### Finding a crystal with a chosen change in volume per atom among point defects in crystals that contain cobalt

Using PBE in CP2K, we calculate the change in volume per atom of 15 point defects in crystals that contain cobalt one after the other until one of them comes within 0.2 % of 1.5 %.

The candidates and their distance to the site's neighbours, as known from earlier calculations, are these:

| candidate | crystal structure | defect | mean distance to neighbours (Å) |
|---|---|---|---|
| CoNi4Si10 | I4/mmm | 5% As | 2.612 |
| TaCo2Mo | Cmmm | 25% Pd | 2.717 |
| Al3CoNiRu | P3m1 | 25% Pd | 2.574 |
| Al3Co | Cu3Au type | 11.1% Ni | 2.699 |
| CoPtSi2 | Pmc2_1 | 6.25% In | 2.659 |
| Hf4Co7Ge6 | Im-3m | 12.5% Zr | 2.812 |
| Al2CoPt | P4/mmm | 25% Pd | 2.791 |
| AlCo | CsCl type | 25% Ru | 2.509 |
| Al2CoAg | P4/mmm | 25% Ge, −2.4% biaxial strain in the (001) plane | 2.463 |
| CoCuSi4 | R-3m | Ge-doped, +4.5% biaxial strain in the (0001) plane, cell of 24 atoms | 2.661 |
| Al2CoIr | P4/mmm | 25% Ga | 2.726 |
| CoGe | P2_13 | 6.25% Cu | 2.687 |
| Ti4Co7Ge6 | Im-3m | Pt-doped, cell of 34 atoms | 2.496 |
| TiAlCoNi | P4mm | 25% W | 2.758 |
| CoSi2 | fluorite | 12.5% Pd | 2.466 |

In point defects in crystals that contain cobalt, as earlier results show, the change in volume per atom mostly decreases as the distance to the site's neighbours becomes larger. This served as our guide in the search.

The first candidate is Al2CoAg with 25% Ge, and its change in volume per atom comes out as 3.9 %.

To bring the value down, we take CoNi4Si10 with 5% As, which has a larger distance to the site's neighbours (2.612 Å). This gives 1.4 %.

That matches the target of 1.5 %, and the search stops after two runs.